Which of 13 crystals that contain lead has a maximum zone-centre phonon frequency without LO shift of 400.93 cm⁻¹, to within 20.00 cm⁻¹? Each candidate is calculated in turn with PET-OMat-S in UPET.

The volume per atom of each candidate, known from earlier calculations, is listed below.

```
candidate      structure  volume per atom (Å³)
Mg2PbN2            P-3m1                  14.9
Si3Pb2C5              Cm                  13.3
SnPb7               P3m1                  42.6
MgTa2PbN4          I-4m2                  12.1
Pb3Se2S             C2/m                  29.0
K2SnPbCl6         P4/mmm                  36.0
Pb5SeS4             C2/m                  27.6
ZnPbS2            P4/mmm                  22.5
SiGe4Pb3            P3m1                  30.4
Cd2Pb       antifluorite                  30.7
SrCaFePbO6         F-43m                  13.4
TiCrPb2O6         P4/mmm                  12.2
CuAuSn4Pb4            C2                  27.6
```

In earlier results for crystals that contain lead, those with a larger volume per atom have mostly had a lower maximum zone-centre phonon frequency without LO shift. This trend, which holds for crystals that contain lead, is used to guide the choice.

Starting with Pb5SeS4, the result is 205.93 cm⁻¹.

The value is below the target. The next candidate has a smaller volume per atom: Mg2PbN2, at 14.9 Å³, which gives 453.66 cm⁻¹.

Too high, so ZnPbS2 is chosen next for its larger volume per atom of 22.5 Å³. Its result is 212.61 cm⁻¹.

Search closed after three runs. On the evidence gathered, the wanted volume per atom should lie between 14.9 Å³ and 22.5 Å³. None of the candidates not yet calculated falls in that window. Of those calculated, Mg2PbN2 came nearest, at 453.66 cm⁻¹.